My goal was an in-plane stress of 2.0 GPa for Ag3Sb (Pmm2), within 0.2 GPa, by adjusting the biaxial strain in the (100) plane. I did the calculations in Quantum ESPRESSO 7.5 at the PBE level. Of all the settings, only -2, -1, +1 and +2 % are open to me for runs.

I started at −2 % and got −1.2 GPa. The value so far was too low. Since more stretching needs more tensile stress, I knew which side to go to, and the next run at +1 % gave 1.0 GPa.

From a linear estimate based on the last two results, the target should lie near +2.4 %. I ran the closest available setting, +2 %, and got 1.9 GPa. Close enough to the target, so I stopped here.